**Screening crystals of space group Cm that contain carbon for a target density**

The aim is to find, among 9 crystals of space group Cm that contain carbon, one with a density of 4.6 g/cm³ within 0.2 g/cm³. Candidates are calculated one by one using PBE in CP2K.

The table below gives the known mean atomic mass of every candidate.

```
candidate      mean atomic mass (u)
Si3GeSnC3                     38.95
Bi2CS                        115.51
SiSnPbC                       91.50
Si4GeSn2PbC4                  56.47
Si2Ge3C5                      33.41
Si3Ge2Sn3PbC3                 69.07
Ta4WMoC2N4                    90.30
Si9C                          26.48
Si7Ge8C                       49.35
```

In earlier results for crystals of space group Cm that contain carbon, crystals whose mean atomic mass is higher mostly have a density that is higher as well. This trend steers the search.

1. The calculation for Si3Ge2Sn3PbC3, the first candidate, yields a density of 5.6 g/cm³.
2. The result lies above the target. We therefore move to a lower mean atomic mass and try Si4GeSn2PbC4 (56.47 u), which gives 5.2 g/cm³.
3. A straight line through the last two results puts the target at a mean atomic mass of about 37.57 u. Of the remaining candidates, Si3GeSnC3 comes closest (38.95 u), and it gives 4.5 g/cm³.

With this result inside the tolerance, the crystal sought has been found.